Here 8 crystals of space group I4_1/amd are checked one at a time for a band gap of 4.43 eV, to within 0.20 eV, using PW91 in SIESTA.

For reference, the table below gives the volume per atom of the candidates, taken from earlier calculations.

```
candidate  volume per atom (Å³)
SiO2                        8.9
TaBiO4                     16.2
YAsO4                      13.6
ZrSiO4                     11.2
LiBiO2                     14.0
Al                         19.5
Si                         15.7
HfO2                       14.3
```

The choice is guided by earlier results for crystals of space group I4_1/amd. There, crystals with a larger volume per atom mostly had a smaller band gap. First up is SiO2, with a band gap of 5.57 eV. That is too high, so next is a crystal with a larger volume per atom. This is ZrSiO4, at 11.2 Å³, and it gives 4.47 eV. This crystal meets the target, and we stop.